**Search for a specified minimum direct gap among crystals of four elements**

Which of 10 crystals of four elements has a minimum direct gap of 2.55 eV, to within 0.10 eV? To answer this, the minimum direct gap is calculated for individual candidates in turn, using RPBE in SIESTA. Prior to these calculations, all structures were relaxed with PBE.

The table below lists the known mean atomic mass for each candidate.

```json
[
  {"candidate": "BaHfAl2O6 (R32)", "mean atomic mass (u)": 46.6},
  {"candidate": "HfTi2Sn3O9 (P4mm)", "mean atomic mass (u)": 51.6},
  {"candidate": "ScAl3Ga2N6 (C2/m)", "mean atomic mass (u)": 29.1},
  {"candidate": "Mg2GeSnO6 (R3)", "mean atomic mass (u)": 33.6},
  {"candidate": "ZrHfSi2O8 (Pm)", "mean atomic mass (u)": 37.8},
  {"candidate": "ScInCdO4 (R3m)", "mean atomic mass (u)": 48.0},
  {"candidate": "YAl2In2N5 (Cm)", "mean atomic mass (u)": 44.3},
  {"candidate": "Mg2ZnHgTe4 (R3m)", "mean atomic mass (u)": 103.1},
  {"candidate": "K2Zn3P2Br2 (Ima2)", "mean atomic mass (u)": 55.1},
  {"candidate": "La2TaAlO7 (Cmmm)", "mean atomic mass (u)": 54.3}
]
```

Among crystals of four elements, a higher mean atomic mass has in earlier results mostly gone with a smaller minimum direct gap. The choice of candidates is guided accordingly.

The search begins with BaHfAl2O6. Its minimum direct gap is calculated as 3.28 eV. To lower the result, the next crystal has a higher mean atomic mass: K2Zn3P2Br2, at 55.1 u. Its calculation gives 2.55 eV. This is the crystal that was sought, and the search ends.